Candidates: 11 crystals of space group P-43m that contain tellurium. Target: a Grüneisen parameter of 0.63, within 0.02. Method PBEsol, code Quantum ESPRESSO, one candidate per run.

The table lists the shear modulus of every candidate, taken from earlier calculations.

\begin{tabular}{lr}
\hline
candidate & shear modulus (GPa) \\
\hline
BeCd3Te4 & 17.79 \\
NbCu3Te4 & 23.25 \\
Be3CdTe4 & 28.40 \\
Be4TeS3 & 57.51 \\
Cd4Te3Se & 14.19 \\
Zn3CdTe4 & 20.62 \\
Mg3HgTe4 & 11.99 \\
ZnHg3Te4 & 15.37 \\
Cd4TeSe3 & 14.81 \\
Be4Te3S & 45.71 \\
Zn3HgTe4 & 20.63 \\
\hline
\end{tabular}

Trend from earlier results, limited to crystals of space group P-43m that contain tellurium: higher shear modulus, mostly larger Grüneisen parameter. Candidates are picked accordingly.

Run 1 is BeCd3Te4. Its Grüneisen parameter is 0.71.

Too high. The next choice is Mg3HgTe4, whose shear modulus is lower at 11.99 GPa. It yields 0.33.

Linear estimate: shear modulus about 16.57 GPa. Nearest remaining candidate: ZnHg3Te4, at 15.37 GPa. Result: 0.68.

The straight line through the last two results reaches the target at a shear modulus of about 14.89 GPa, and Cd4TeSe3 (14.81 GPa) is closest among those left. It gives 0.47.

Outcome: none. Interval for the shear modulus, from the results and the search rule: 14.81 GPa to 15.37 GPa. Untried candidates in that interval: none. Closest result: ZnHg3Te4, 0.68.